The search covers 14 crystals of space group P3m1 and looks for a density of states near the Fermi level of 0.13 states/eV per atom ± 0.02 states/eV per atom. Each candidate gets its own LDA calculation in SIESTA. Structure relaxation precedes these calculations and uses r2SCAN+D3(BJ).

The table gives the known mean atomic mass of each candidate.

| candidate | mean atomic mass (u) |
|---|---|
| Ta2ReSe4S2 | 103.1 |
| V2WSe4S2 | 74.0 |
| InB2PN2 | 32.6 |
| Ti3TeSe5 | 74.0 |
| Ta2WSe4S2 | 102.9 |
| In2B2PN3 | 40.5 |
| Ta2SnSe4S2 | 95.6 |
| TaPt2Te3Se3 | 132.3 |
| GaB2PN2 | 25.1 |
| ZrHfTeSe3 | 105.7 |
| NbPt2Te3Se3 | 122.5 |
| AlB3AsN3 | 22.0 |
| VPt2Te3Se3 | 117.9 |
| TaPt2Se4S2 | 105.7 |

In crystals of space group P3m1, a higher mean atomic mass usually comes with a higher density of states near the Fermi level, according to earlier results. The search relies on this.

We start with TaPt2Te3Se3. Its density of states near the Fermi level comes out as 0.46 states/eV per atom. The value is too high. Next comes V2WSe4S2, with a lower mean atomic mass of 74.0 u, and it gives 0.36 states/eV per atom. The result exceeds the target. We move to a lower mean atomic mass and pick GaB2PN2 (25.1 u), which gives 0.13 states/eV per atom. This crystal is the one the search looks for, and the search ends after three runs.